## Tuning the lattice parameter a of AlCo (CsCl type) through the pressure

We searched for the pressure that gave AlCo (CsCl type) a lattice parameter a of 2.7847 Å, within 0.0030 Å. The calculations used vdW-DF-cx in VASP. We could run the calculations at 0, 5, 10 and 15 GPa and at no other settings.

First we tried 0 GPa. That gave 2.8292 Å. So far the result was too high. It is known that pressure usually shortens the lattice parameters. That pointed to 10 GPa as the next setting. The run gave 2.7846 Å. The result was close enough to the target of 2.7847 Å. The search ended after two runs.